Our goal is a substitution energy of 2.515 eV, within 0.040 eV, and the candidates are 11 arsenic-doped crystals that contain sulfur. Each is calculated separately with r2SCAN using VASP 6.6.1. From earlier calculations, we know the change in volume per atom of each candidate. The values are collected in the table below.

| candidate | crystal structure | defect | change in volume (%) |
|---|---|---|---|
| Sn2Pb2SeS3 | R3m | As-doped, cell of 32 atoms | -1.3 |
| Zn3Al2S6 | R3 | As-doped, cell of 33 atoms | 1.7 |
| Mg2SeS | P-4m2 | As-doped, cell of 32 atoms | 0.4 |
| Zn6SeS5 | P3m1 | As-doped, cell of 48 atoms | 0.5 |
| PaSO | half-Heusler | As-doped, cell of 24 atoms | 2.1 |
| HgS | zinc blende | As-doped, cell of 54 atoms | 0.5 |
| Pb3Se2S | I4/mmm | As-doped, cell of 30 atoms | -0.9 |
| Ta3S5 | P1 | As-doped, cell of 32 atoms | 0.5 |
| Cd3TeSeS | P3m1 | As-doped, cell of 36 atoms | 0.1 |
| Zn6TeSe3S2 | P3m1 | As-doped, cell of 36 atoms | -0.2 |
| Cd3Se2S | R3 | As-doped, cell of 24 atoms | 0.9 |

Since earlier results for arsenic-doped crystals that contain sulfur show that a larger change in volume per atom mostly goes with a higher substitution energy, the change in volume per atom of each candidate serves as a guide in choosing which one to try. Our first calculation is for As-doped Cd3TeSeS, and it returns a substitution energy of 1.956 eV. Because the last value is too low, the next candidate should have a larger change in volume per atom. As-doped Cd3Se2S, at 0.9 %, is chosen and yields 2.355 eV. Being below the target, the result points toward a larger change in volume per atom, so we calculate As-doped Zn3Al2S6 (1.7 %) and find 2.514 eV. Because this result meets the target of 2.515 eV within the tolerance, this crystal is the one the search was after.